Step by step: reaching a chosen mean nearest-neighbour distance in ZrHfO4 (Pmmn) by changing the biaxial strain in the (001) plane

Using PET-OMAD-S+D3(BJ) in UPET, we calculate the mean nearest-neighbour distance of ZrHfO4 (Pmmn) at several settings of the biaxial strain in the (001) plane, looking for the one that gives 2.0535 Å within 0.0020 Å. Runs are available at -2, -1, 0, +1 and +2 % and at no other settings.

To begin, we try 0 %. The result is 2.0595 Å.

It helps to recall that stretching a crystal usually moves its atoms apart. With the value too high, this points us toward -1 %, which gives 2.0497 Å. No setting reaches the target within the tolerance. The target of 2.0535 Å lies between the results for the neighbouring settings -1 % and 0 %, but neither result is close enough. The closest is -1 %, with 2.0497 Å. A straight line between the two results reaches the target at about -0.6 %.